**Searching among crystals that contain hydrogen for a target maximum zone-centre phonon frequency without LO shift**

The task is to find, among 11 crystals that contain hydrogen, a crystal with a maximum zone-centre phonon frequency without LO shift of 1116.8 cm⁻¹, within 50.0 cm⁻¹. Candidates are calculated one after another with PBE in VASP. The mean nearest-neighbour distance of each candidate is known from earlier calculations and is listed in the following table.

```
candidate         structure  mean nearest-neighbour distance (Å)
Sr2AsH               P4/mmm                                 2.73
Ca2FeH6               Fm-3m                                 1.80
AlHO2                Pmn2_1                                 1.37
K2PtH6                Fm-3m                                 1.94
NaAlH4               I4_1/a                                 1.77
SiH2Se               P4/mmm                                 1.87
SrHCl                P4/nmm                                 2.70
SrGaGeH                P3m1                                 2.14
MgTlH3     cubic perovskite                                 2.19
TiCrH                  Amm2                                 1.85
MgH2                   Pbcn                                 1.91
```

Since earlier results for crystals that contain hydrogen show that a larger mean nearest-neighbour distance mostly comes with a lower maximum zone-centre phonon frequency without LO shift, the candidates are chosen with this in mind.

The first candidate is NaAlH4, and its maximum zone-centre phonon frequency without LO shift comes out as 1754.1 cm⁻¹.

The value is above the target, which points to a larger mean nearest-neighbour distance. Accordingly, MgTlH3 (mean nearest-neighbour distance 2.19 Å) is calculated and gives 1101.0 cm⁻¹.

The result falls within the tolerance, and the search among the crystals stops here after two runs.